We look for the biaxial strain in the (11-20) plane that gives In5P3N2 (R3m) a volume per atom of 20.70 Å³, to within 0.04 Å³. Each run is an r2SCAN calculation in VASP. We may pick from -3, -2, -1 and 0 %. No other setting can be run.

Run one is at 0 %. It yields 21.46 Å³. Our value is too high. Because stretching a crystal usually gives it more volume, the search moves toward -2 %. That run gives 20.96 Å³.

The linear estimate from the last two runs is -3.0 %. Nearest to that is -3 %, which gives 20.72 Å³. It meets the tolerance. In total the search took three runs.